# Search among crystals that contain magnesium for a specified effective electron mass

An effective electron mass of 0.41 mₑ, to within 0.02 mₑ, is sought among 9 crystals that contain magnesium. One candidate at a time is calculated with LDA in SIESTA. Prior to these calculations, all structures were relaxed using r2SCAN.

The table below lists the candidates together with their band gap, as obtained in earlier calculations.

```
candidate           structure  band gap (eV)
Mg2SnF6                 P-62m            3.9
Mg3Zn5S8                   Pm            2.4
MgZnCd3Te5                R3m            0.8
Mg3Cd3Te4S2                Pm            0.7
Mg2SeS                     Cm            2.8
MgZrO3       cubic perovskite            0.7
Ba3MgNb2O9              P-3m1            2.7
MgCdSi2P4                 I-4            1.4
MgZnCd4Te6                 Cm            0.8
```

For crystals that contain magnesium, a larger effective electron mass has mostly been found together with a larger band gap in earlier results, and candidates are chosen on this basis. A first calculation is made for MgZrO3, giving 0.24 mₑ. As the value lies below the target, MgCdSi2P4 is selected, having a larger band gap of 1.4 eV. It gives 0.41 mₑ. The crystal sought is MgCdSi2P4, with a value of 0.41 mₑ.